Density of Ni3B (Pnma) as a function of pressure

A target density of 8.531 g/cm³, with a tolerance of 0.020 g/cm³, is set for Ni3B (Pnma). The required pressure is located by calculations with PBEsol in VASP 6.6.1. No settings other than 0, 3, 6 and 12 GPa can be used for runs.

The search is started at 12 GPa, where 8.901 g/cm³ is obtained. Because pressure raises the density, and the value so far is too high, the search was moved to 3 GPa. A value of 8.627 g/cm³ was found. A straight line through the last two runs reaches the target at about -0.2 GPa. The nearest available setting, 0 GPa, gives 8.528 g/cm³. The target of 8.531 g/cm³ is thereby met within the tolerance. No further runs are needed.

All runs described above are listed below in the order in which they were made.

```
pressure (GPa),density (g/cm³)
12,8.901
3,8.627
0,8.528
```